## Adjusting share of Re replaced by Os to reach a target density for Re (hcp)

This section describes a search for the share of Re replaced by Os at which the calculated density of Re (hcp) equals 22.495 g/cm³ within 0.070 g/cm³. All runs used r2SCAN as implemented in VASP. Runs are available at 0, 12.5, 50, 87.5 and 100 % and at no other settings.

A calculation at 12.5 % gives a value of 21.222 g/cm³. The value is too low. A further run at 0 % was needed to determine the direction of the trend, and gives 21.024 g/cm³. The last two values, joined by a straight line, point to about 93 %. Since 87.5 % is the closest available setting, it was used next and gives 22.322 g/cm³. A straight line through the last two runs reaches the target at about 99 %. The nearest available setting is 100 %, which gives 22.490 g/cm³. This lies within the tolerance, and the search ends here.